### Share of Al replaced by In needed to reach a target shear modulus in AlSiCN (P3m1)

We look for the share of Al replaced by In at which the shear modulus of AlSiCN (P3m1) equals 129.0 GPa, allowing a tolerance of 2.0 GPa. The answer comes from calculations with PBEsol in VASP. Calculations are available only at the following settings: 0, 33.3, 66.7 and 100 %.

We begin at 100 %, where the calculation gives 99.0 GPa. Run one used an extreme setting and fell short of the target. With only one direction left to try, 33.3 % came next and gave 128.3 GPa. This meets the target within the tolerance, and the search stops after two runs.